**Finding the strain along [0001] under uniaxial stress that gives MgZnO2 (P3m1) the band gap we want**

We run SIESTA 5.4.2 with PBE on MgZnO2 (P3m1) and change the strain along [0001] under uniaxial stress until the band gap lands on 1.646 eV, within 0.005 eV. The settings we can actually compute are -2, -1, 0, +1 and +2 %, and that is the full list.

The first run, at +1 %, gives 1.674 eV.

We need a lower value but can't tell the direction from one run, so we check -1 %. It gives 1.718 eV.

Fitting a straight line to the last two results, we land at roughly +2.3 %. The closest setting is +2 %, and there we get 1.649 eV.

We are within the tolerance now, so we can stop. In total it takes three runs.